At which biaxial strain in its plane does GeTe (single layer) have a minimum direct gap of 0.969 eV, to within 0.009 eV? We address this with rSCAN calculations in GPAW. The atomic positions and cell shapes were taken from a prior r2SCAN relaxation. Only the settings -1, 0, +1 and +2 % were available for the runs.

The starting point is 0 %. It gives 1.028 eV. The value is too high. A single run cannot show the trend, so we also run at +2 %. That gives 1.142 eV. A linear estimate from the last two points puts the target near -1.0 %. We run at -1 %, the closest setting available. The result is 0.964 eV. The tolerance is met, and the search stops after three runs.